We have 14 films that contain silicon and want one with an ionisation energy of 4.6 eV, give or take 0.1 eV. The ionisation energy is obtained from PBE calculations in GPAW with local orbitals, for one candidate after another.

Earlier calculations give the following values of band gap for the candidates.

| candidate | crystal structure | film | band gap (eV) |
|---|---|---|---|
| SiC(10-10) | P6_3mc | 8.0 Å, H-capped | 2.8 |
| MgSiO3(100) | C2/m | 20.8 Å | 3.0 |
| ZrSiO4(001) | I4_1/a | 5.3 Å | 3.9 |
| Si2Ge(010) | Imm2 | 17.7 Å, H-capped | 0.9 |
| SnSiO4(010) | Cmmm | 13.0 Å | 1.2 |
| SiGeN2O(100) | P2_1 | 9.7 Å | 2.8 |
| CdSiN2(11-20) | R3m | 7.9 Å | 0.5 |
| K2SiHF5(110) | – | 12 Å, H at the surface | 4.6 |
| Si3GeSn2(11-20) | P3m1 | 4.2 Å, H-capped | 2.1 |
| Si3GeO8(010) | Immm | 9.1 Å | 2.7 |
| TaSiC2(11-20) | R3m | 6.4 Å | 0.2 |
| TiSiO4(100) | Pmn2_1 | 7.1 Å | 1.4 |
| SiGeO4(110) | I4_1md | 8.7 Å | 2.6 |
| Si3N4(0001) | P6_3/m | 5.9 Å | 2.2 |

Earlier results for films that contain silicon show that those with a larger band gap mostly have a higher ionisation energy. This guides the choice of the next candidate.

The search begins with TiSiO4(100), which gives 5.9 eV. To bring the value down, we pick TaSiC2(11-20), whose band gap of 0.2 eV is smaller. This yields 4.3 eV. The linear estimate from the last two results places the target near a band gap of 0.4 eV. The closest remaining candidate is CdSiN2(11-20), at 0.5 eV, which yields 5.1 eV. The search ends without a match. On the results so far and the rule guiding the search, the crystal sought should have a band gap between 0.2 eV and 0.5 eV, yet none of the untried candidates falls in that range. The closest result was that of TaSiC2(11-20), at 4.3 eV.